For AcN (wurtzite), the thickness of a film with (10-10) faces was sought at which the minimum direct gap equals 0.794 eV to within 0.008 eV, using the unnamed plane-wave code with r2SCAN. The runs are restricted to the settings 3.7, 7.3, 11 and 14.7 Å.

The first setting tested was 11 Å, giving 0.680 eV.

Being below the target, this value calls for a second run to show which way to go. At 3.7 Å, 0.795 eV was obtained.

This is within the tolerance of the target, and the search was ended after two runs.